### A search among crystals of space group I4/mmm for a given density

The question here is which of 10 crystals of space group I4/mmm has a density of 11.8 g/cm³, within 0.2 g/cm³. The density is calculated one candidate at a time with PBE in VASP 6.6.1.

Known values of the mean atomic mass for the candidates are collected in this table.

| candidate | mean atomic mass (u) |
|---|---|
| NbRu2Mo | 97.7 |
| Ag2Hg | 138.8 |
| HgBi3 | 206.9 |
| Zn3Sn | 78.7 |
| Ta2NbC3 | 81.8 |
| Zr2HfSe6 | 92.8 |
| Co2PtSi6 | 53.5 |
| HfTi2C3 | 51.7 |
| CaRu2Ge2 | 77.5 |
| Ni2W | 100.4 |

Since earlier results for crystals of space group I4/mmm show that a higher mean atomic mass mostly goes with a higher density, the mean atomic mass serves as a guide in this search.

For Co2PtSi6, the first crystal calculated, the result is 6.4 g/cm³. This is too low, so a crystal with a higher mean atomic mass is next: Ag2Hg, whose mean atomic mass is 138.8 u. It gives 11.8 g/cm³. This is the crystal that was looked for, so the search ends here.